Target for Co (hcp): density of states near the Fermi level of 1.162 states/eV per atom, tolerance 0.020 states/eV per atom. The setting varied is thickness of a film with (0001) faces. Calculations use PBEsol in VASP. Runs are possible only at 5.9, 9.9, 13.9 and 17.8 Å.

Starting at 17.8 Å: 0.859 states/eV per atom. Run one sat at the edge of the available settings and came out too low. With one side left to search, 9.9 Å is next. Result: 0.948 states/eV per atom. Moving further in the same direction, to 5.9 Å: 1.171 states/eV per atom. Close enough to the target of 1.162 states/eV per atom. Search finished.